## Tuning the minimum direct gap of Al2SbAs (R3m) by biaxial strain in the (0001) plane

The question addressed here is at which biaxial strain in the (0001) plane the minimum direct gap of Al2SbAs (R3m) equals 0.444 eV to within 0.007 eV. Calculations with PBE in GPAW are used to answer it. The available runs are restricted to the settings -1.5, -0.75, 0, +0.75 and +1.5 %.

The first run, at 0 %, gives 0.408 eV. As the value is too low and its dependence on the setting is not yet known, the next run is placed at -0.75 %. It gives 0.441 eV. This meets the target within the tolerance, and the search is concluded.